The aim is to find the biaxial strain in the (0001) plane at which W3MoSe6S2 (P3m1) has a band gap of 0.48 eV to within 0.02 eV. Each run is a GFN1-xTB calculation in tblite. The accessible settings are limited to -1.6, -0.8, 0 and +0.8 %.

At 0 %, the first calculation yields 0.34 eV. With the value too low and only one point so far, the next calculation is placed at −0.8 %, which yields 0.49 eV. That matches the target of 0.48 eV within the tolerance, and the search stops here. Exactly 0.48 eV would lie at about −0.747 %, interpolated between the runs.